Which of the films with (110) faces has the wanted maximum atomic spin moment

The task is to find which of 8 films with (110) faces has a maximum atomic spin moment of 2.8 μB, to within 0.1 μB. We work through the candidates one by one. The calculations use PBE in GPAW 26.7.0.

We already have the mean nearest-neighbour distance for each candidate from earlier calculations. Here they are.

| candidate | crystal structure | film | mean nearest-neighbour distance (Å) |
|---|---|---|---|
| TiTa(110) | – | 9 Å, Ti at the surface | 2.737 |
| MnGaFePt(110) | F-43m | 6.3 Å | 2.559 |
| Al2CoNi(110) | P4/mmm | 8.2 Å | 2.443 |
| CoMoSi(110) | half-Heusler | 3.9 Å | 2.270 |
| Mn2Fe3Ni5(110) | – | 9 Å, Mn at the surface | 2.493 |
| MnCrTe2(110) | P4/mmm | 8.6 Å | 2.811 |
| Fe2NiRu(110) | – | 8 Å, Ni at the surface | 2.484 |
| Nb3Mn2(110) | – | 12 Å, Mn at the surface | 2.669 |

I used a trend from earlier results for films with (110) faces. In these, a larger mean nearest-neighbour distance mostly comes with a larger maximum atomic spin moment.

The search begins with Al2CoNi(110). Its maximum atomic spin moment is 0.4 μB. This is too low. So we pick a crystal with a larger mean nearest-neighbour distance: TiTa(110), with 2.737 Å. It gives 0.5 μB. That value is too low. We move to a larger mean nearest-neighbour distance and take MnCrTe2(110), whose mean nearest-neighbour distance is 2.811 Å. The result is 4.1 μB. At this point no candidate is left to try in the expected range. The search rule and the earlier results put the mean nearest-neighbour distance of the wanted crystal between 2.737 Å and 2.811 Å. The closest we found was MnCrTe2(110), at 4.1 μB. The search ends without a crystal that fits.